Out of 15 crystals that contain carbon, we want the one with a Young's modulus of 204.2 GPa within 10.0 GPa. The Young's modulus comes from MACE-MPA-0 calculations in MACE 0.3.16, done candidate by candidate. The table below lists the formation energy of each candidate, taken from earlier calculations.

| candidate | formation energy (eV/atom) |
|---|---|
| TaNbCN (P-6) | -0.565 |
| GeSn4C3 (P-43m) | 0.691 |
| TiNbAlC (P-6m2) | -0.664 |
| Ta8C5 (R-3m) | -0.606 |
| Ta2W2CN3 (P3m1) | -0.515 |
| HfWCN (R3m) | -0.791 |
| Ta2NbCN2 (Pm) | -0.716 |
| HfTi2C3 (I4/mmm) | -0.877 |
| HfNbSiC (R3m) | -0.620 |
| V5CN4 (R-3m) | -0.921 |
| Ni8CN (Fm-3m) | 0.099 |
| TiTaNb2C4 (P2/m) | -0.683 |
| ZrHfCN (P-6m2) | -1.267 |
| TiNbCN (P4mm) | -1.071 |
| HfAlWC (R3m) | -0.366 |

For crystals that contain carbon, earlier results show a Young's modulus that is mostly lower where the formation energy is higher. We let this guide which candidate to try.

1. For TiNbCN, the first candidate, the Young's modulus is 389.1 GPa.
2. That is too high, so next we take a crystal with a higher formation energy: HfAlWC, whose formation energy is -0.366 eV/atom. It gives 201.1 GPa.

This is within the tolerance, so the search ends with this crystal after two runs.